# Tuning the lattice parameter a of Sc3In2N5 (C2/m) by share of N replaced by C

Target: a lattice parameter a of 10.524 Å ± 0.001 Å for Sc3In2N5 (C2/m). Parameter varied: share of N replaced by C. Method: MACE-MPA-0+D3(BJ), MACE. No setting other than 0, 6.67, 10 and 20 % can be used in the runs.

Starting at 20 %, the calculation yields 10.544 Å. The first run used an end setting of the range and its result was too high, so only settings on one side remain. The next is 6.67 %, which gives 10.524 Å. This meets the target of 10.524 Å within the tolerance, and the search stops here.